### Search for the biaxial strain in its plane at which TiSe2 (single layer) reaches a target mean nearest-neighbour distance

This section describes a search for the biaxial strain in its plane that brings the mean nearest-neighbour distance of TiSe2 (single layer) to 2.469 Å, with a tolerance of 0.002 Å. All runs use GFN1-xTB in tblite. Only the settings -1.2, 0, +1.2 and +2.4 % are available for runs.

Starting at 0 %, the first result is 2.475 Å. The value obtained so far is too high. Since stretching a crystal usually moves its atoms apart, the next run is made with −1.2 %, which gives 2.465 Å. The target of 2.469 Å is bracketed by the results for −1.2 % and 0 %, two adjacent settings, and no further setting can be tried. Since neither result is within the tolerance, the search is ended without a match. The closest result, 2.465 Å, belongs to −1.2 %. Interpolating linearly gives about −0.7 % for the target.